At which biaxial strain in the (001) plane does the strain normal to the plane of InAlN2 (Pmn2_1) reach -2.16 %, within 0.20 %? Calculations with PBE in VASP answer this. Calculations are available only at the following settings: -3, -1.5, +1.5 and +3 %.

The first run, at -3 %, gives 2.06 %. The value so far is too high. Since a crystal that is stretched in a plane usually gets thinner across it, the next setting should lie on the side this indicates, so we try +1.5 %. It gives -1.07 %. A linear estimate from the last two runs puts the target at about +3.1 %. The nearest setting we can use is +3 %, and it gives -2.22 %. The search therefore ends after three runs, since the result is within the tolerance.